This search covers 8 crystals that contain ruthenium. The goal is a mean nearest-neighbour distance of 2.5332 Å, within 0.0060 Å. Each candidate is calculated in turn with PBEsol in GPAW.

For every candidate, the mean atomic mass is already available. The list follows.

```
candidate          mean atomic mass (u)
AlGa3Ru2 (C2)                        73
NiRu3 (Pmm2)                         90
GaRu2 (P6_3/mmc)                     91
Co3Ni2Ru (Pmmm)                      66
GaFe2Ru (Heusler)                    71
SrRuO3 (I4/mcm)                      47
Zr2AlRu3 (P-3m1)                     85
AlNi2Ru (Heusler)                    61
```

The choice of candidate relies on earlier results for crystals that contain ruthenium. In those results, the mean nearest-neighbour distance is mostly larger where the mean atomic mass is higher.

Candidate one is AlNi2Ru. Its calculated mean nearest-neighbour distance is 2.5006 Å.

This lies below the target. Next is Co3Ni2Ru, whose mean atomic mass is higher, at 66 u. Its result is 2.4258 Å.

The result for Co3Ni2Ru moved away from the target, against the rule of thumb. So the mean atomic mass is not all that counts. The search goes on. We are below the target, so the next crystal should have a higher mean atomic mass. AlGa3Ru2 fits, with 73 u, and gives 2.5608 Å.

A linear estimate from the last two results points to a mean atomic mass near 72 u. The closest remaining candidate is GaFe2Ru (71 u). Its result is 2.5323 Å.

This crystal meets the target. No further candidates were checked.